# Finding the pressure that gives Ni2PtSi3Ge3 (Amm2) a prescribed lattice parameter c

The lattice parameter c of Ni2PtSi3Ge3 (Amm2) is to be brought to 6.4221 Å, with a tolerance of 0.0050 Å, by varying the pressure. All values are obtained from PBEsol calculations in VASP. Only a limited set of settings is available for the calculations, namely 0, 4, 8, 12 and 16 GPa.

A starting value of 6.3915 Å is obtained at 16 GPa.

It is known that pressure usually shortens the lattice parameters. With the current value too low, the setting is therefore moved to 8 GPa, and 6.4539 Å is obtained.

A straight line through the last two runs reaches the target at about 12.1 GPa. The nearest available setting is 12 GPa, which gives 6.4216 Å.

The result agrees with the target within the tolerance, so the search is stopped after three runs.

The table below lists the runs described above, in the order in which they were performed.

```
pressure (GPa),c (Å)
16,6.3915
8,6.4539
12,6.4216
```